## Searching among crystals of space group P3m1 that contain iodine for a given elastic constant C12

The aim is to identify, among 8 crystals of space group P3m1 that contain iodine, one with an elastic constant C12 of 38.5 GPa within 1.0 GPa, and to this end the candidates are calculated one at a time with PBE+D3(BJ) in GPAW 26.7.0. Earlier calculations have already provided the formation energy for every candidate, and these values are collected below.

| candidate | formation energy (eV/atom) |
|---|---|
| MgCdPI | -0.494 |
| ZrPI | -0.971 |
| HfPI | -0.918 |
| Be2SbI | 0.085 |
| RhAsI | -0.281 |
| Be2AsI | -0.156 |
| Be2PI | -0.256 |
| HfAsI | -0.827 |

Earlier results for crystals of space group P3m1 that contain iodine show that those with a higher formation energy mostly have a higher elastic constant C12, and this trend guides the choice of candidates.

The first crystal calculated is HfPI, which gives 22.1 GPa. The result is too low, so a candidate with a higher formation energy is needed, and RhAsI, at -0.281 eV/atom, gives 48.5 GPa. The last two results, joined by a straight line, point to a formation energy of about -0.522 eV/atom. The search therefore continues with MgCdPI, whose formation energy of -0.494 eV/atom is the closest among those left, and obtains 37.6 GPa. This crystal thus meets the target of 38.5 GPa, which concludes the search.